**Determination of the pressure required for a target volume per atom in TaAgW3 (Cm)**

The volume per atom of TaAgW3 (Cm) was calculated with SevenNet at the SevenNet-l3i5 level for several values of the pressure, until a value of 16.340 Å³ was reached within 0.020 Å³. The available settings are restricted to 0, 2.5, 5 and 7.5 GPa.

The first calculation, performed at 0 GPa, yielded 16.826 Å³. The value obtained so far was too high. Since pressure lowers the volume per atom, the search moved to 5 GPa, which gave 16.494 Å³. A linear estimate from the previous two runs suggests 7.3 GPa. Accordingly, 7.5 GPa was chosen as the nearest available setting, yielding 16.341 Å³. The deviation from the target of 16.340 Å³ is smaller than the tolerance, and the search was stopped at this point.

The runs described above are summarized below in chronological order.

| pressure (GPa) | volume per atom (Å³) |
|---|---|
| 0 | 16.826 |
| 5 | 16.494 |
| 7.5 | 16.341 |